Here's a search for the share of S replaced by Se at which CdS (rock salt) has a lattice parameter a of 5.738 Å (tolerance 0.010 Å). All runs are PBE, done in VASP. We can only run at 0, 25, 50, 75 and 100 %, which means the closest match among those is the best we can report.

First run: 0 %, giving 5.501 Å. Since the first run used an extreme setting and its value was too low, the search can only move one way from there. The next run, with 25 %, gave 5.565 Å.

A straight line through the last two runs hits the target at about 93 %. The nearest setting available is 100 %, which gives 5.742 Å. That sits within the tolerance of the target, so no further runs are needed. Total: three runs.